At which pressure does the mean nearest-neighbour distance of Y2AlIn2N5 (Imm2) reach 2.2345 Å, within 0.0010 Å? Calculations with PET-MAD-S 1.6 in UPET 0.3.1 answer this. Each candidate setting must come from this list: 0, 3, 6 and 9 GPa.

The search opens at 6 GPa with a result of 2.2246 Å.

The current value is too low. It is known that pressure usually brings the atoms closer together, so the search shifts to 3 GPa and finds 2.2345 Å. The run at 3 GPa, with 2.2345 Å, meets the target of 2.2345 Å. The search takes two runs.